Target: a minimum direct gap of 6.148 eV for LiI (rock salt), within 0.004 eV. The strain along [001] under uniaxial stress is varied in PBE0 runs with PySCF 2.15.1. All crystal structures had been relaxed with another method, PBEsol, before these runs. The only available settings are -2, -1, 0, +1 and +2 %.

First run at 0 %: 6.141 eV.

That is too low, and one run does not show which way to go, so a second run follows at +1 %: 6.085 eV.

Since the last step led away from the target, -1 % on the other side is tried next and gives 6.150 eV.

This meets the target of 6.148 eV within tolerance, and no further runs are needed.

All runs described above, in the order they were made:

| strain (%) | minimum direct gap (eV) |
|---|---|
| 0 | 6.141 |
| 1 | 6.085 |
| -1 | 6.150 |